This section asks which pressure gives SrO (rock salt) a minimum direct gap of 5.016 eV, within 0.005 eV, and answers it with G0W0@PBE calculations in VASP 6.6.1. The geometries come from an earlier relaxation with r2SCAN. Calculations can be done at 0, 2, 4, 6 and 8 GPa and at no other setting.

Starting at 0 GPa, the result is 5.068 eV. A value that is too high at the outermost setting leaves a single direction open. The search therefore continues with 4 GPa and obtains 5.015 eV. This agrees with 5.016 eV to within the tolerance, and the search is complete.